Identifying a crystal with a prescribed maximum atomic spin moment among films that contain strontium

The question considered here is which of 8 films that contain strontium reaches a maximum atomic spin moment of 2.615 μB to within 0.070 μB. Calculations in GPAW with PBE address it, candidate by candidate.

For each candidate, the density of states near the Fermi level has been determined in previous calculations, as summarised in the table below.

| candidate | crystal structure | film | DOS within 0.2 eV of the Fermi level (states/eV per atom) |
|---|---|---|---|
| SrMnPbO4(001) | – | 12 Å, Pb at the surface | 0.1 |
| SrMgFeO4(001) | – | 12 Å, Mg at the surface | 0.2 |
| SrCdFeO4(001) | – | 12 Å, Cd at the surface | 0.3 |
| Sr2VO4(001) | I4/mmm | 19.1 Å | 0.4 |
| Sr2CrO4(001) | I4/mmm | 19.1 Å | 0.4 |
| SrFe2As2(100) | I4/mmm | 7.9 Å | 0.7 |
| SrFe2BiAs(101) | – | 8 Å, Bi at the surface | 0.8 |
| SrCo2As2(101) | I4/mmm | 11.3 Å | 0.8 |

In selecting candidates, use is made of the observation, based on earlier results for films that contain strontium, that a higher density of states near the Fermi level is mostly associated with a smaller maximum atomic spin moment.

1. The search begins with SrFe2As2(100), for which the calculation gives 1.994 μB.
2. This value is too low, so a crystal with a lower density of states near the Fermi level is considered next: Sr2VO4(001), whose density of states near the Fermi level is 0.4 states/eV per atom. It gives 0.824 μB.
3. With Sr2VO4(001), the result diverged from the target in spite of the rule of thumb, which suggests that more than the density of states near the Fermi level is involved. To raise the result, a candidate with a lower density of states near the Fermi level is selected, namely SrMnPbO4(001) (0.1 states/eV per atom). It yields 2.648 μB.

As this value is within the tolerance of the target, the search is concluded, and this crystal is the one sought.